Goal: the biaxial strain in the (001) plane at which the minimum direct gap of Ge4TeSe2S (Pm) reaches 0.700 eV, within 0.006 eV. Calculations use rev-vdW-DF2 in VASP 6.6.1. The choice is limited to -2, -1, 0, +1 and +2 %. Runs at other settings are not possible.

First setting +2 %. The value comes out as 0.740 eV.

Run one was at an extreme setting. The value was above the target. Only one direction is left to search. 0 % was tried next. Result: 0.685 eV.

The last two points on a straight line give about +0.5 % for the target. The run goes to +1 %, the nearest option, and gives 0.713 eV.

0 % and +1 % are adjacent settings. Their results bracket the target of 0.700 eV. Neither lies within the tolerance. The nearer one is +1 %, giving 0.713 eV. The target would be reached at about +0.5 % on a straight line between them.